Which of 15 crystals of two elements has a bulk modulus of 331 GPa, within 10 GPa? The bulk modulus is calculated for one candidate at a time, with PBEsol in the unnamed plane-wave code.

For each candidate, the shortest interatomic distance was calculated earlier. These values appear below.

| candidate | structure | shortest distance (Å) |
|---|---|---|
| WP | Pnma | 2.456 |
| MgZn2 | P6_3/mmc | 2.522 |
| Li2S | antifluorite | 2.449 |
| GeTe | R3m | 2.833 |
| Nb4N3 | I4/mmm | 2.146 |
| ZrN | rock salt | 2.276 |
| VN | P-6m2 | 2.041 |
| Nb3Al | Pm-3n | 2.572 |
| YAs | rock salt | 2.874 |
| K2Se | antifluorite | 3.295 |
| W2C | P-3m1 | 2.101 |
| Nb3Au | Pm-3n | 2.587 |
| HfOs | CsCl type | 2.792 |
| MoRu3 | P6_3/mmc | 2.664 |
| RuP2 | Pnnm | 2.239 |

For crystals of two elements, earlier results link a larger shortest interatomic distance with a lower bulk modulus in most cases. The choice of the next candidate followed this rule. First, ZrN is tried. It gives a bulk modulus of 269 GPa. This falls short of the target. W2C is chosen next, since its shortest interatomic distance of 2.101 Å is smaller. The result is 333 GPa. This crystal is the one sought. The search needed two runs in total.